The question for ZrSiC2 (P6_3mc) is at which biaxial strain in the (0001) plane its band gap reaches 1.00 eV, within 0.01 eV. We answer it with PBE calculations in PySCF 2.15.1. All structures used here come from an earlier relaxation with PBEsol. Keep in mind that the calculations can only be done at 0, +1, +2 and +3 %.

At 0 %, the first result is 0.83 eV.
The starting run used an end-of-range setting, and the result undershot. Only one side is left to try, so +1 % comes next, with a result of 0.88 eV.
A linear estimate from the last two points puts the target near +3.4 %, so we run the closest setting, +3 %, and get 0.99 eV.
Good enough: it is inside the tolerance band around 1.00 eV, so no further runs are needed.